This entry records a search among 10 films that contain arsenic for one with an ionisation energy of 5.8 eV, to within 0.1 eV. Candidates are calculated one after another using LAK in VASP. The crystal structures were relaxed beforehand with LDA. For each candidate, the band gap is available from earlier work and is summarised here.

| candidate | crystal structure | film | band gap (eV) |
|---|---|---|---|
| ZnGeAs2(110) | – | 8 Å, As at the surface | 0.63 |
| Al4SbAs3(10-10) | – | 14 Å, Sb at the surface | 1.06 |
| Zn2Ge2BiAs3(110) | – | 8 Å, Bi at the surface | 0.30 |
| Al4As3P(10-10) | – | 14 Å, P at the surface | 2.18 |
| AlIn2As2P(010) | Cm | 8.3 Å | 1.70 |
| Al2InSb2As(100) | I-4m2 | 8.6 Å | 0.95 |
| AlBAs2(11-20) | R3m | 12.8 Å | 0.54 |
| GaIn2As3(100) | I-4m2 | 8.3 Å | 1.35 |
| Al4As3N(10-10) | – | 14 Å, N at the surface | 1.71 |
| AlAs(10-10) | – | 14 Å, As at the surface | 2.03 |

Previous results for films that contain arsenic point to a common tendency, namely that a larger band gap mostly accompanies a higher ionisation energy. This informs the choice. For AlAs(10-10), the first candidate, the calculation gave 5.6 eV. As the value is too low, the search moved to a larger band gap, choosing Al4As3P(10-10) (2.18 eV). The calculation gave 5.8 eV. This identifies the crystal in question, and no further candidates were examined.